The task is to find, among 12 crystals that contain indium, one whose minimum direct gap is 4.911 eV within 0.100 eV. Calculations use r2SCAN in VASP, one crystal at a time. For each candidate, the formation energy from earlier calculations is as follows.

```
candidate             formation energy (eV/atom)
MgIn2Se4 (I-42m)                           -0.92
La2ScInO6 (R3)                             -3.34
InAlN2 (R3m)                               -0.77
MgIn4CdS8 (F-43m)                          -0.93
LiInSe2 (P-4m2)                            -1.05
Al2Ga2InN5 (Cm)                            -0.93
ScIn2N3 (P3m1)                             -0.72
ScInN2 (Pmmn)                              -1.05
Ga4InSb5 (Cm)                              -0.22
Al3InAs4 (P-43m)                           -0.56
Cs3RbLi2In2I12 (R3m)                       -1.39
InPO4 (P3_121)                             -2.20
```

Earlier results for crystals that contain indium show that those with a higher formation energy mostly have a smaller minimum direct gap. This guides the choice here.

First: InAlN2, with a minimum direct gap of 1.244 eV.

That is too low, so a crystal with a lower formation energy is next: La2ScInO6, at -3.34 eV/atom. It gives 4.975 eV.

This crystal is the one looked for, found after two runs.